### Strain along [0001] under uniaxial stress needed for a given band gap in YAl3O6 (R3)

Target for YAl3O6 (R3): band gap of 5.049 eV, tolerance 0.020 eV. The setting varied is strain along [0001] under uniaxial stress. Calculations use LDA in VASP. Only -3.6, -2.4, -1.2 and 0 % are open for calculation.

The starting run, at 0 %, yields 5.154 eV. Starting at an end of the range gave a value that was too high. That leaves settings on one side only. The next run uses -2.4 % and gives 4.919 eV. A straight line through the last two runs reaches the target near -1.1 %. Nearest available setting -1.2 % gives 5.038 eV. This result is close enough to 5.049 eV, and the search ends.